## Crystals that contain lead: selection by Debye temperature

Which of 13 crystals that contain lead has a Debye temperature of 165.9 K, within 8.0 K? The Debye temperature is calculated for one candidate at a time with PET-OMat-S+D3(BJ) in UPET.

The following table gives, for each candidate, the volume per atom as found in earlier calculations.

<table>
<tr><th>candidate</th><th>structure</th><th>volume per atom (Å³)</th></tr>
<tr><td>Cs2GePbI6</td><td>Fm-3m</td><td>45.4</td></tr>
<tr><td>MgPbP2</td><td>I-42d</td><td>26.1</td></tr>
<tr><td>CsRbPb2Cl6</td><td>Pmn2_1</td><td>32.1</td></tr>
<tr><td>Cs4SnPb3Br12</td><td>Im-3m</td><td>41.1</td></tr>
<tr><td>Mg3PbSe4</td><td>P-43m</td><td>29.0</td></tr>
<tr><td>Cd3PbSe4</td><td>Cm</td><td>28.8</td></tr>
<tr><td>CsNaPb2Br6</td><td>P4/mmm</td><td>42.4</td></tr>
<tr><td>K8SnPbI12</td><td>P2/m</td><td>40.3</td></tr>
<tr><td>CsRbPb2I6</td><td>Pmn2_1</td><td>43.4</td></tr>
<tr><td>Si3Ge4Pb</td><td>Amm2</td><td>23.6</td></tr>
<tr><td>MgPbN2</td><td>R-3m</td><td>12.4</td></tr>
<tr><td>CsNaPb2Cl6</td><td>P4/mmm</td><td>37.0</td></tr>
<tr><td>CdPbAs2</td><td>I-42d</td><td>29.9</td></tr>
</table>

Within crystals that contain lead, earlier work shows that a lower Debye temperature is mostly found together with a larger volume per atom, and candidates are chosen accordingly.

Starting with Si3Ge4Pb, one obtains 294.9 K. The value lies above the target, so CsNaPb2Cl6, whose volume per atom of 37.0 Å³ is larger, is calculated next, giving 169.0 K. This crystal meets the target within the tolerance and is the one sought, found after two runs.